At which biaxial strain in the (001) plane does the density of Ga2SbAs (P-4m2) reach 5.57 g/cm³, within 0.01 g/cm³? We answer this with PBEsol calculations in GPAW. For this question, the workflow performs runs at -2.4, -1.2, 0, +1.2 and +2.4 % and at no intermediate setting.

We start at 0 % and obtain 5.42 g/cm³. Because stretching a crystal usually lowers its density, a result that is too low points to -1.2 % as the next setting. That run gives 5.49 g/cm³.

A linear estimate from the last two runs puts the target near -2.6 %. We run at -2.4 %, the closest available setting, and obtain 5.57 g/cm³. This value falls within the tolerance, and the search concludes.